Target: a density of 6.16 g/cm³ for HfTiO4 (C2/m), within 0.01 g/cm³. Calculations with PBE in SIESTA search over strain along [010] under uniaxial stress. Only the settings -1.5, 0, +1.5 and +3 % are available for runs.

The first run, at 0 %, gives 6.19 g/cm³. So far the result is too high, and stretching a crystal usually lowers its density. The search therefore moves to +3 %: 6.13 g/cm³. On a straight line through the last two points, the target lies at about +1.5 %. A run at the nearest setting, +1.5 %, gives 6.16 g/cm³. That is close enough to 6.16 g/cm³, within tolerance, so no further run is made.

Every run described, listed in order:

| strain (%) | density (g/cm³) |
|---|---|
| 0 | 6.19 |
| 3 | 6.13 |
| 1.5 | 6.16 |